# Density of Bi2Te2S (R-3m) as a function of biaxial strain in the (0001) plane

Which biaxial strain in the (0001) plane gives Bi2Te2S (R-3m) a density of 7.512 g/cm³ within 0.010 g/cm³? Calculations with PBE+D3(BJ) in VASP answer this. Only 0, +1.2, +2.4 and +3.6 % can be used as settings for the runs.

A first calculation at 0 % returns 7.651 g/cm³. The search moves to +1.2 %, because the value is too high and stretching a crystal usually lowers its density. The result there is 7.579 g/cm³. A straight line through the last two runs reaches the target at about +2.3 %. The nearest available setting is +2.4 %, which gives 7.508 g/cm³. The tolerance is met, and the search concludes.